**Adjusting shear strain between [11-20] and [0001] to reach a set mean nearest-neighbour distance for PdPtBiSb (P3m1)**

Calculations with PBE in SIESTA 5.4.2 are used to find the shear strain between [11-20] and [0001] at which the mean nearest-neighbour distance of PdPtBiSb (P3m1) equals 2.788 Å to within 0.001 Å. The available settings are limited to 0, +1.8, +3.6 and +5.4 %, and no runs are possible in between.

A first run at +1.8 % gives a value of 2.794 Å.
The result lies above the target. A second run at +5.4 % is made to find the direction and yields 2.777 Å.
Fitting a straight line to the last two results puts the target near +3.1 %. A run at +3.6 %, the nearest available setting, yields 2.788 Å.
That meets the target of 2.788 Å within the set tolerance, so no further runs are needed.

The following table records each of the runs above in the sequence in which they were made.

| strain (%) | mean nearest-neighbour distance (Å) |
|---|---|
| 1.8 | 2.794 |
| 5.4 | 2.777 |
| 3.6 | 2.788 |